**Selecting from hafnium-doped crystals by change in volume per atom**

Our task is to find, among 8 hafnium-doped crystals, a crystal whose change in volume per atom is -6.24 %, within 0.10 %. Each candidate is calculated in turn with PBEsol, using GPAW 26.7.0.

The distance to the site's neighbours of each candidate is known from earlier calculations and is listed below.

<table>
<tr><th>candidate</th><th>crystal structure</th><th>defect</th><th>mean distance to neighbours (Å)</th></tr>
<tr><td>ZrTi3Si8</td><td>Cm</td><td>Hf-doped, cell of 24 atoms</td><td>2.7183</td></tr>
<tr><td>Al3In2AsP4</td><td>Imm2</td><td>Hf-doped, cell of 30 atoms</td><td>2.5257</td></tr>
<tr><td>Y2ScInN4</td><td>R-3m</td><td>Hf-doped, cell of 32 atoms</td><td>2.2707</td></tr>
<tr><td>KCu4Se3</td><td>P4/mmm</td><td>Hf-doped, cell of 32 atoms</td><td>2.9895</td></tr>
<tr><td>Au</td><td>bcc</td><td>Hf-doped, cell of 32 atoms</td><td>2.8347</td></tr>
<tr><td>PbTe</td><td>rock salt</td><td>Hf-doped, cell of 32 atoms</td><td>2.9305</td></tr>
<tr><td>YVO4</td><td>I4_1/amd</td><td>Hf-doped, cell of 36 atoms</td><td>1.9270</td></tr>
<tr><td>Ti4Pt4SiGe3</td><td>Amm2</td><td>Hf-doped, cell of 24 atoms</td><td>2.6053</td></tr>
</table>

Earlier results for hafnium-doped crystals show that those with a larger distance to the site's neighbours mostly have a smaller change in volume per atom. We use this to guide the choice. Starting with Hf-doped Au, we obtain 0.39 %. Since we are above the target, we choose a crystal with a larger distance to the site's neighbours. Hf-doped KCu4Se3, at 2.9895 Å, gives -6.25 %. This is the crystal we were looking for, and the search ends here after two runs.